**Adjusting the biaxial strain in the (0001) plane to set the density of MgZnSe2 (P6_3mc)**

Using PBE in VASP 6.6.1, we look for the biaxial strain in the (0001) plane that gives MgZnSe2 (P6_3mc) a density of 4.01 g/cm³, within 0.01 g/cm³. Only a discrete set of settings can be examined here, namely 0, +1.2, +2.4 and +3.6 %.

Starting at 0 %, we find 4.07 g/cm³.

The value so far is too high. Since stretching a crystal usually lowers its density, the next setting lies on the side that corrects this, and it is +1.2 %. It gives 4.01 g/cm³. That is within the tolerance, and the search stops here.